# Search among crystals that contain barium for a target elastic constant C11

Target: elastic constant C11 of 312.20 GPa (tolerance 10.00 GPa). Candidates: 15 crystals that contain barium. Method: r2SCAN, VASP, one candidate per run.

Table: formation energy per candidate, from earlier calculations.

```
candidate           formation energy (eV/atom)
Ba2TiPbO6 (P4mm)                         -2.67
Ba2NbAlO6 (Fm-3m)                        -3.28
Ba2TiNbO6 (Fm-3m)                        -3.33
Ba6SiGeO2 (P4/mmm)                       -1.44
BaCaZr2O6 (P4/mmm)                       -3.55
BaS (rock salt)                          -2.43
BaAlGa (P-6m2)                           -0.44
Ba2InSbO6 (P4/mmm)                       -2.39
Ba2NiWO6 (Fm-3m)                         -2.65
BaMgSi (P4/nmm)                          -0.48
Ba2TiSnO6 (Fm-3m)                        -2.96
Ba2ZrTiO6 (Fm-3m)                        -3.56
Ba3N (P6_3/mcm)                          -0.48
BaIn3 (Cu3Au type)                       -0.33
Ba3P (P6_3/mcm)                          -0.71
```

Earlier results for crystals that contain barium show that those with a higher formation energy mostly have a lower elastic constant C11. This guides the choice of candidates.

1. Candidate 1: BaAlGa, result 87.35 GPa.
2. Too low. Next candidate with a lower formation energy: Ba2TiPbO6 (-2.67 eV/atom), result 267.47 GPa.
3. Linear estimate from the last two results: formation energy ≈ -3.22 eV/atom. Nearest remaining candidate: Ba2NbAlO6 (-3.28 eV/atom), result 272.16 GPa.
4. The value is too low. Ba2ZrTiO6, whose formation energy is lower at -3.56 eV/atom, is calculated next and gives 316.57 GPa.

This is the crystal being searched for, and the search ends.